# Data on crystals that contain magnesium: selection by formation energy

Which of 11 crystals that contain magnesium has a formation energy of −0.6034 eV/atom, within 0.0700 eV/atom? The formation energy is calculated for one candidate at a time, with MACE-MPA-0 in MACE. Earlier calculations provide the volume per atom of every candidate. The values are shown below.

| candidate | volume per atom (Å³) |
|---|---|
| MgCdSn2O4 (Imm2) | 17.8 |
| Mg5PbSe4S2 (Cm) | 27.8 |
| MgCd4S5 (R3m) | 25.6 |
| Mg5Hg2O7 (R-3m) | 11.1 |
| MgCr4Te8 (R-3m) | 27.5 |
| MgZnCd2Te4 (Cm) | 34.4 |
| MgAl3GaCuO8 (R3m) | 10.0 |
| MgCu2O3 (Cmc2_1) | 11.9 |
| LaLuMgS4 (I4mm) | 22.3 |
| Mg4SnO5 (R-3m) | 10.9 |
| MgGeN2 (Pna2_1) | 12.2 |

Among crystals that contain magnesium, a larger volume per atom has mostly been found together with a higher formation energy in earlier results, and the selection was guided accordingly.

The search begins with Mg5Hg2O7, which gives −2.0369 eV/atom.

With the result too low, Mg5PbSe4S2 is taken next, as its volume per atom of 27.8 Å³ is larger. It gives −1.1302 eV/atom.

The last value lies below the target. Moving to a larger volume per atom, MgZnCd2Te4 (34.4 Å³) is calculated, and −0.5817 eV/atom is obtained.

The target −0.6034 eV/atom is thereby met, so this crystal was taken as the one looked for.